Target: a band gap of 2.153 eV, within 0.090 eV. The candidates are 11 crystals that contain tin. Their band gap is calculated one by one with LDA in Quantum ESPRESSO. The structures used here come from an earlier relaxation with PBE. The mean atomic mass of every candidate is already known. It is listed below.

| candidate | mean atomic mass (u) |
|---|---|
| CdSnSe2 (P3m1) | 97.27 |
| Ti2SnPbSe6 (P4/mmm) | 89.55 |
| PtSn2 (fluorite) | 144.17 |
| Hf3SnO8 (P-4m2) | 65.18 |
| Ag3Sn (Cu3Au type) | 110.58 |
| Sr2ZrSnO6 (P4/mmm) | 48.12 |
| WSnS5 (I4mm) | 66.12 |
| SnO2 (P6_222) | 50.24 |
| TiSn3O8 (C222) | 44.33 |
| Sr2SnPbO6 (C2/m) | 59.71 |
| SnSe2 (Fd-3m) | 92.22 |

Earlier results for crystals that contain tin show a trend. Those with a higher mean atomic mass mostly have a smaller band gap. This guides the choice. The rule applies only to crystals that contain tin.

A first calculation for SnSe2 gives 0.198 eV. Too low. The next pick is TiSn3O8, whose mean atomic mass is lower, at 44.33 u. The result is 2.247 eV. The last two results suggest, on a straight line, a mean atomic mass of about 46.53 u. The nearest candidate still open is Sr2ZrSnO6 (48.12 u). Its result is 2.212 eV. It matches the target of 2.153 eV. The search stops after three runs.